Which of the crystals of space group P4/mmm has the wanted formation energy

We search 15 crystals of space group P4/mmm for a formation energy of −3.5014 eV/atom, with a tolerance of 0.1000 eV/atom. Candidates are calculated one by one using LDA in the unnamed code.

Known values of the mean nearest-neighbour distance from earlier calculations are given for all candidates in the table below.

| candidate | mean nearest-neighbour distance (Å) |
|---|---|
| GaAuO2 | 2.0444 |
| Ca2TiRuO6 | 2.0478 |
| Cs2TaNbO6 | 2.1985 |
| Ge2SnPbSe4 | 2.8883 |
| ZnAl | 2.5849 |
| LaScAl2O6 | 1.9617 |
| Sr2TiRuO6 | 2.0733 |
| TiTaC2 | 2.1672 |
| Ba2TiRuO6 | 2.1136 |
| Mg4P2Se | 2.5981 |
| Mn4Co3Ni | 2.4126 |
| ZnHg | 2.7646 |
| NiCu2Hg | 2.5970 |
| LiAg | 2.6410 |
| CaSn2PbO6 | 2.1606 |

Earlier results for crystals of space group P4/mmm suggest a rule. Those with a larger mean nearest-neighbour distance mostly show a higher formation energy, and this steers the choice.

1. For ZnAl, the first candidate, the calculation gives 0.0901 eV/atom.
2. This is too high, so the next candidate has a smaller mean nearest-neighbour distance: LaScAl2O6, with 1.9617 Å. It gives −3.4719 eV/atom.

With this result the target of −3.5014 eV/atom is met, and the search among the crystals is complete.